Band gap across crystals of four elements

We look for a crystal among 14 crystals of four elements with a band gap of 3.798 eV. A deviation of up to 0.100 eV is accepted. Each candidate is calculated separately with GPAW at the HSE06@PBE level. All calculations start from structures relaxed with PBEsol. The mean atomic mass is already known for every candidate. It is listed below.

```
candidate    structure  mean atomic mass (u)
Pb6Te2Se3S          Pm                   147
Mg2Ag2CS          P4mm                    51
NaHf2BiO6        I-42m                    68
GaTlTeSe          Ima2                   120
Cd3TeSeS            Cc                    96
InCd2AgS4       Pmn2_1                    72
Ga4CdSnO8        F-43m                    46
Al3Ga3InP7          Cm                    44
Al9Ga2InN12       P31m                    28
Na2CaOF2        P4/mmm                    23
Sr2ZnMoO6         I4/m                    43
NaLaCd4P4         P2/m                    74
MgCdC2O6           R-3                    26
Cs2NaAlH6        Fm-3m                    32
```

Earlier results for crystals of four elements show a trend. Those with a higher mean atomic mass mostly have a smaller band gap. We use this to guide the choice. The first candidate is Cd3TeSeS. Its band gap comes out as 1.289 eV. The value falls short. Cs2NaAlH6 has a lower mean atomic mass, namely 32 u. We calculate it and get 3.260 eV. Since the value is too low, we look for a lower mean atomic mass. Na2CaOF2 has 23 u. It gives 3.793 eV. This crystal meets the target of 3.798 eV within the tolerance. We stop here, after three runs.